## Strain along [100] under uniaxial stress needed for a chosen volume per atom in WO3 (Cmcm)

At what strain along [100] under uniaxial stress does the volume per atom of WO3 (Cmcm) reach 13.944 Å³, within 0.008 Å³? Calculations with r2SCAN in VASP were used to find out. Bear in mind that we can only look at -3, -2, -1 and 0 %, since those are the settings for which runs can be done here.

Starting from -3 %, the first result is 13.889 Å³. The value so far is too low. Since stretching a crystal usually gives it more volume, the next setting to try is -2 %, which gives 13.943 Å³. At -2 % the result is 13.943 Å³, close enough to 13.944 Å³. The search took two runs.